## Finding a wanted lattice parameter b within crystals of space group Immm that contain selenium

The aim was to find which of 10 crystals of space group Immm that contain selenium had a lattice parameter b of 5.865 Å, within 0.040 Å. The lattice parameter b was calculated for one candidate at a time with PET-MAD-S 1.6 in UPET. Known values of the mean atomic mass for the candidates were as follows.

| candidate | mean atomic mass (u) |
|---|---|
| Hg2PbTeSe2 | 149 |
| Pb5Se4S | 138 |
| Ge3Se2S | 68 |
| Zr2HfSe6 | 93 |
| NbPSe | 68 |
| Ge5Se4S | 71 |
| GaIn2Se3 | 89 |
| Pb3TeSe2 | 151 |
| Sn5Se4S | 94 |
| Ge5SeS4 | 57 |

For crystals of space group Immm that contain selenium, earlier results indicated that the lattice parameter b was mostly larger when the mean atomic mass was higher. Candidates were picked on that basis.

1. The first candidate was Zr2HfSe6, with a calculated lattice parameter b of 6.699 Å.
2. Since the value exceeded the target, Ge3Se2S was chosen for its lower mean atomic mass of 68 u. Its result was 5.573 Å.
3. A linear estimate from the last two results placed the target near a mean atomic mass of 74 u. The closest candidate left was Ge5Se4S, at 71 u, which gave 5.599 Å.
4. Below target, so the search moved to a higher mean atomic mass: GaIn2Se3 (89 u) gave 5.789 Å.

After four runs, no crystal was found. The results and the search rule placed the mean atomic mass of the wanted crystal between 89 u and 93 u, and none of the remaining candidates lay in that interval. The nearest value came from GaIn2Se3, with 5.789 Å.